Of 10 crystals of four elements, I want the one whose minimum direct gap is 1.1 eV, within 0.1 eV. Calculations with LDA in GPAW 26.7.0 are done for one candidate at a time. These calculations start from structures relaxed earlier with PBEsol. Each candidate's mean atomic mass is already available and appears in the table below.

| candidate | structure | mean atomic mass (u) |
|---|---|---|
| Au5PS4Cl2 | Cm | 101 |
| Ag6AsPS6 | R3 | 68 |
| BaCu4PbO4 | I-4m2 | 66 |
| LaAl2BiO6 | I-42m | 50 |
| Tl2Ge2Br3Cl3 | P-4m2 | 90 |
| ScInAu2S4 | P222_1 | 85 |
| BaSrPI | R3m | 96 |
| Ba2ZrPbO6 | I4/m | 67 |
| KLaTi2O6 | Amm2 | 37 |
| RbSO2F | P2_1/m | 34 |

Earlier results for crystals of four elements show that those with a higher mean atomic mass mostly have a smaller minimum direct gap. This guides the choice of the next candidate.

1. Tl2Ge2Br3Cl3 is calculated first and gives 0.3 eV.
2. The value falls short, so I move to Ba2ZrPbO6, where the mean atomic mass is lower (67 u). It gives 2.2 eV.
3. The last two results, on a straight line, call for a mean atomic mass near 80 u. ScInAu2S4 comes closest with 85 u and gives 1.1 eV.

The search is complete after three runs, since this crystal is the one that was looked for.